This memo describes a search among 9 lead-doped crystals for a crystal whose substitution energy is 6.923 eV, within 0.070 eV. Each candidate is calculated in turn with r2SCAN in the unnamed plane-wave code.

Earlier calculations give the change in volume per atom of each candidate, as listed below.

| candidate | crystal structure | defect | change in volume (%) |
|---|---|---|---|
| CaAl2 | cubic Laves | Pb-doped, cell of 48 atoms | 1.174 |
| Sc6In2O | Fm-3m | Pb-doped, cell of 36 atoms | 0.198 |
| ZnS | zinc blende | Pb-doped, cell of 32 atoms | 3.958 |
| Sc6In2CN | Fm-3m | Pb-doped, cell of 40 atoms | 0.050 |
| PtSn2 | fluorite | Pb-doped, cell of 24 atoms | 0.795 |
| InCuTe2 | I-42d | Pb-doped, cell of 32 atoms | 1.303 |
| Al2O3 | R3m | Pb-doped, cell of 35 atoms | 4.338 |
| InPt7 | Fm-3m | Pb-doped, cell of 32 atoms | 0.804 |
| BaZnPdSb2 | P4/nmm | Pb-doped, cell of 30 atoms | 0.331 |

The selection is guided by a trend seen in earlier results for lead-doped crystals: a larger change in volume per atom mostly comes with a higher substitution energy.

1. We start with Pb-doped CaAl2, which gives 0.250 eV.
2. This is too low, so the next candidate has a larger change in volume per atom: Pb-doped Al2O3, whose change in volume per atom is 4.338 %. It gives 6.935 eV.

The result lies within the tolerance, which makes this the crystal the search set out to find.